Matching a desired band gap across crystals of four elements

We sought which of 9 crystals of four elements has a band gap of 6.19 eV, within 0.20 eV, calculating the band gap one candidate at a time with HSE06 in VASP. The crystal structures used in these calculations had previously been relaxed at the PBEsol level. The table below gives the known mean atomic mass for all candidates.

| candidate | structure | mean atomic mass (u) |
|---|---|---|
| Sr2CeSnO6 | P4/mmm | 53.0 |
| ZnCd2SeS2 | I-4m2 | 72.2 |
| HgPbSeS | Pmm2 | 129.7 |
| Ca4ZrHf3Te12 | P-1 | 115.9 |
| KLiTa2O6 | R3 | 50.4 |
| RbMg2AsSe | I-4m2 | 57.6 |
| Rb2ScTlCl6 | Fm-3m | 63.3 |
| Cs2LiScCl6 | R-3m | 53.0 |
| BePb3SeS3 | R3m | 100.7 |

The choice among the candidates is guided by earlier results for crystals of four elements, in which a higher mean atomic mass mostly came with a smaller band gap.

For the first candidate, HgPbSeS, the calculation gives 1.00 eV. As the result is too low, RbMg2AsSe was taken next because of its lower mean atomic mass, 57.6 u, and it gives 1.33 eV. Since the result falls short of the target, we moved to a lower mean atomic mass and calculated Sr2CeSnO6 (53.0 u), obtaining 4.51 eV. With the result below the target, we turned to KLiTa2O6, whose mean atomic mass of 50.4 u is lower, and found 6.16 eV. This matches the target of 6.19 eV within the tolerance, so this crystal is the one in question.